The aim is the uniaxial strain along z that brings the pressure of MgTe (wurtzite) to −0.42 GPa, within 0.04 GPa. Calculations with LDA in the unnamed plane-wave code answer this. Computations were restricted to +0.6, +1.2, +1.8, +2.4 and +3 %.

The calculation at +3 % comes first and gives −1.09 GPa. The value so far is too low. Since stretching a crystal lowers the pressure in it, the next setting is +2.4 %, which gives −0.88 GPa. A linear estimate from the last two runs puts the target at about +1.09 %. The nearest setting available is +1.2 %, which gives −0.45 GPa. This lies within tolerance, so the search stops after three runs.